The goal is a mean nearest-neighbour distance of 2.4368 Å for Pt3SeS5 (P3m1), within 0.0020 Å. We vary the biaxial strain in the (0001) plane and calculate each setting with rev-vdW-DF2 in VASP. We pick the answer from -1.5, 0, +1.5 and +3 %, because those are the only settings we can run.

The first run, at 0 %, gives 2.4226 Å. With the value too low, we turn to +3 %, because stretching a crystal usually moves its atoms apart. This run gives 2.4495 Å.

From the last two runs, a linear estimate gives about +1.6 %. The nearest setting we can use is +1.5 %, and it gives 2.4355 Å. That is close enough to the target of 2.4368 Å, and the search ends.